For SiC (zinc blende), the mean nearest-neighbour distance is to be brought to 1.8798 Å, within 0.0010 Å, by varying the biaxial strain in the (001) plane. Calculations with PBE in the unnamed plane-wave code supply the values. Runs can be performed at -3, -2, -1 and 0 % and at no other settings.

At 0 %, the starting point, the result is 1.8965 Å. So far the result is too high. It is known that stretching a crystal usually moves its atoms apart. The search therefore moves to -1 %, which gives 1.8881 Å. By a linear estimate from the two most recent runs, the target lies at about -2.0 %. At -2 %, the nearest available setting, the result is 1.8797 Å. With the target at 1.8798 Å, the result falls within the tolerance. The search therefore stops.